Which of 10 films that contain fluorine has an electron affinity of 2.30 eV, within 0.04 eV? We calculated the electron affinity with HSE06 in VASP 6.6.1, one candidate at a time. The structures used here had been relaxed with PBEsol.

We list below the band gap of each candidate. The values come from earlier calculations.

| candidate | crystal structure | film | band gap (eV) |
|---|---|---|---|
| SnF2(001) | P4_12_12 | 8.2 Å | 4.6 |
| CaF2(111) | fluorite | 15.6 Å | 8.6 |
| CsHClF(010) | Ima2 | 3.4 Å | 6.2 |
| BaCdAsF(100) | P4/nmm | 8.8 Å | 1.6 |
| Ge3F(111) | – | 10 Å, H-capped, F at the surface | 0.9 |
| NaAsHF5(001) | – | 8 Å, H at the surface | 7.5 |
| SrZnAsF(100) | – | 8 Å, As at the surface | 1.8 |
| Sr2Zn2BiAsF2(100) | – | 8 Å, Bi at the surface | 0.7 |
| BaIF(100) | P4/nmm | 6.9 Å | 4.1 |
| PbF2(001) | – | 8 Å, Pb at the surface | 5.7 |

We guided the choice by a trend seen in earlier results for films that contain fluorine. Those with a larger band gap mostly show a smaller electron affinity.

For NaAsHF5(001), the first candidate, the electron affinity is 2.02 eV.

To raise the result, we chose CsHClF(010), whose band gap is smaller (6.2 eV). This gives 1.37 eV.

For CsHClF(010), the value went the wrong way. The band gap alone does not decide the result. To raise the result, we chose SnF2(001), whose band gap is smaller (4.6 eV). This gives 1.77 eV.

A linear estimate places the target near a band gap of 2.5 eV. The closest remaining candidate is SrZnAsF(100), with 1.8 eV, which gives 2.27 eV.

This is the crystal that was sought.